To find a crystal among 12 crystals that contain gold whose Fermi velocity equals 2.07 ×10⁵ m/s within 0.40 ×10⁵ m/s, we calculated the Fermi velocity candidate by candidate using PBE+D3(BJ) in VASP. The candidates and their mean nearest-neighbour distance, taken from earlier calculations, are summarised in the following table.

| candidate | mean nearest-neighbour distance (Å) |
|---|---|
| AlAu2 (I4/mmm) | 2.7167 |
| AuSe (NiAs type) | 2.7595 |
| AuBiTe2 (P3m1) | 2.8949 |
| GaAuSeS (Cm) | 2.4118 |
| LiAlAuPb (F-43m) | 2.9573 |
| AlAuNCl (R3m) | 2.0849 |
| AuO2 (fluorite) | 2.2336 |
| AlAuO2 (P4/mmm) | 2.0151 |
| AuBiS2 (P3m1) | 2.5859 |
| GaAuSeS (Pmm2) | 2.5478 |
| AgAu3 (P-3m1) | 2.8737 |
| AlAuSeO (Pmm2) | 2.2366 |

For crystals that contain gold, a larger mean nearest-neighbour distance has mostly been found alongside a higher Fermi velocity in earlier results, which informed the order in which candidates were examined. We began with AgAu3, for which the calculation yields 12.70 ×10⁵ m/s. This is above the target, so we turned to a crystal with a smaller mean nearest-neighbour distance, namely AlAuO2 (2.0151 Å), which gives 2.17 ×10⁵ m/s. The crystal thus meets the target of 2.07 ×10⁵ m/s within the tolerance and is the one the search was aimed at.